## Finding the biaxial strain in the (001) plane that gives Au (fcc) a chosen density

The question here is which biaxial strain in the (001) plane brings the density of Au (fcc) to 19.27 g/cm³ within 0.01 g/cm³. It is answered with PET-OMAD-S calculations in UPET 0.3.1. At settings other than -0.8, 0, +0.8 and +1.6 %, no runs could be done.

A first run at 0 % results in 19.31 g/cm³.
Up to this point the value was too high. It is known that stretching a crystal usually lowers its density, so the search moved to +0.8 % and obtained 19.27 g/cm³.
This is within the tolerance, so the search ended after two runs.